The task is to find, among 13 films that contain tin, a crystal with an ionisation energy of 8.931 eV. The tolerance is 0.200 eV. The calculations use HSE06@PBE in GPAW 26.7.0, one candidate at a time. The structures used here were not relaxed with the same method. Their relaxation had been done with PBE. We already have the band gap of each candidate from earlier calculations. The values are as follows.

| candidate | crystal structure | film | band gap (eV) |
|---|---|---|---|
| SnS(010) | Pnma | 8.1 Å | 1.6 |
| GeSnO4(110) | I4_1md | 9.4 Å | 3.1 |
| SnSeS(110) | Imma | 5.4 Å | 1.7 |
| SnCO4(100) | I-4 | 7.3 Å | 4.2 |
| CdMoSnO6(11-20) | P312 | 5.3 Å | 4.1 |
| SnPb2SeS2(11-20) | P3m1 | 4.3 Å | 2.0 |
| Na4SnS4(001) | P-42_1c | 7.0 Å | 3.0 |
| MgSn2O3(010) | P2_1/m | 8.0 Å | 2.4 |
| SiSnSeO3(100) | – | 9 Å, Se at the surface | 0.9 |
| SnC(110) | zinc blende | 3.6 Å, H-capped | 3.8 |
| SnSiO4(010) | Cmmm | 13.0 Å | 3.1 |
| SnPbTeS(11-20) | R3m | 4.4 Å | 1.8 |
| ZnSnO3(001) | C2/m | 18.0 Å | 2.7 |

Among films that contain tin, a larger band gap mostly goes with a higher ionisation energy. Earlier results show this. We use it to choose the next candidate.

We start with SiSnSeO3(100). The calculation gives 5.509 eV.

The result is too low. The search moves to a larger band gap. The next candidate is Na4SnS4(001), at 3.0 eV. It yields 6.645 eV.

The value is too low. We therefore choose a crystal with a larger band gap. That crystal is SnCO4(100), with 4.2 eV. It gives 9.396 eV.

The last two results define a straight line. That line reaches the target at a band gap of about 4.0 eV. Of the candidates left, CdMoSnO6(11-20) is nearest (4.1 eV). It yields 8.804 eV.

This value is close enough to 8.931 eV. The search is complete after four runs.